Out of 13 crystals that contain tin, I want one whose shear modulus comes to 81.5 GPa within 3.0 GPa. The calculations use MACE-MPA-0 in MACE, and I do them for one candidate at a time. From earlier calculations I already have the mean nearest-neighbour distance of every candidate. They are listed here.

```
candidate,structure,mean nearest-neighbour distance (Å)
SiSn3O8,Immm,1.9180
Si3GeSn2,P3m1,2.4505
NaLaSn2O6,Pmm2,2.1568
SiSnSb2,P4/mmm,3.0776
IrSnO4,Cmmm,2.0202
NbSn3S8,R-3m,2.5464
Mg6SnO7,R-3m,2.1491
Sr2SnPbO6,P4/mmm,2.2425
Ti4Pt4Sn3Pb,P-43m,2.6910
LaSn3,Cu3Au type,3.3943
ZrHfSi4Sn2O16,P-4m2,1.7251
BaAu2SnO4,P-3m1,2.1110
MgZnSnO4,Imma,2.0289
```

Earlier results for crystals that contain tin show that those with a larger mean nearest-neighbour distance mostly have a lower shear modulus. This relation guides the choice among the candidates.

Starting with SiSn3O8, I obtain a shear modulus of 90.5 GPa. Above the target, so next comes MgZnSnO4, whose mean nearest-neighbour distance is larger at 2.0289 Å. It gives 58.7 GPa. Linear estimate from the last two results: a mean nearest-neighbour distance of about 1.9494 Å. Nearest remaining candidate: IrSnO4, with 2.0202 Å. Result: 83.1 GPa. That matches the target of 81.5 GPa, and the search ends after three runs.